We search for the strain along [0001] under uniaxial stress that brings the band gap of InAlN2 (P3m1) to 1.34 eV, allowing 0.02 eV, using PBEsol in SIESTA 5.4.2. Only the settings -4.5, -3, -1.5 and 0 % can be computed, and the search is restricted to them.

The search begins at 0 %, which gives 1.02 eV. Run one was made at the edge of the available settings. Its value was too low, which leaves settings on one side only. Setting -3 % comes next and gives 1.26 eV.

Drawing a straight line through the last two points gives about -4.0 %. The nearest setting we can use, -4.5 %, yields 1.35 eV. With this, the target is met and the search is complete.